The task is to determine at which biaxial strain in the (010) plane the volume per atom of RhRu11 (Amm2) comes to 13.648 Å³ within 0.050 Å³. Each run is an r2SCAN calculation in the unnamed plane-wave code. We are restricted to the settings -2.4, -1.2, 0, +1.2 and +2.4 %, and no other runs can be performed.

The first run, at +2.4 %, gives 13.971 Å³. At this stage the value is too high. It is known that stretching a crystal usually gives it more volume, and so the setting +1.2 % should bring the value closer to the target. The run gives 13.735 Å³. The value moved the right way, though not far enough. A run further on, at 0 %, gives 13.505 Å³. The target of 13.648 Å³ falls between the results for 0 % and +1.2 %, two neighbouring settings, and neither of these results lies within the tolerance. The nearer is +1.2 %, at 13.735 Å³. If the result changed linearly between the two settings, the target would be reached at about +0.7 %.